### Looking through crystals of four elements for a given effective electron mass

The goal is an effective electron mass of 0.43 mₑ, within 0.01 mₑ, found among 14 crystals of four elements. The effective electron mass of each candidate is calculated in turn with optB88-vdW in CP2K. The geometries used here had been relaxed with PBE first.

Here is the minimum direct gap of each candidate, from earlier calculations.

| candidate | structure | minimum direct gap (eV) |
|---|---|---|
| Al4In3As2P5 | Cm | 1.082 |
| Sc2Ga2InN5 | R-3m | 1.410 |
| Al3Ga3As5N | Pmm2 | 0.534 |
| LuZnAlC2 | P-4m2 | 1.103 |
| Al2GaInO6 | R3 | 2.916 |
| ScGaBN3 | P3m1 | 2.405 |
| Ba2ZrSnO6 | Fm-3m | 3.882 |
| LuAlHgC2 | P-4m2 | 0.889 |
| Zn4Cd4SeS7 | P3m1 | 1.032 |
| Ge2SnTeSe2 | P3m1 | 0.493 |
| KLiTe2H2 | Pm | 2.194 |
| GaInBN3 | P3m1 | 0.766 |
| ZnAg2SiSe4 | I-4 | 0.763 |
| AlGaBN3 | P3m1 | 3.226 |

The choice is guided by earlier results for crystals of four elements. There, crystals with a larger minimum direct gap mostly had a larger effective electron mass. The first candidate is Al4In3As2P5. Its effective electron mass comes out at 0.11 mₑ. The result is too low. We move to Ba2ZrSnO6, whose minimum direct gap is larger at 3.882 eV, and get 0.45 mₑ. That is above the target. A crystal with a smaller minimum direct gap should help, so AlGaBN3 (3.226 eV) is next, giving 0.42 mₑ. This is the one. No further candidates are needed.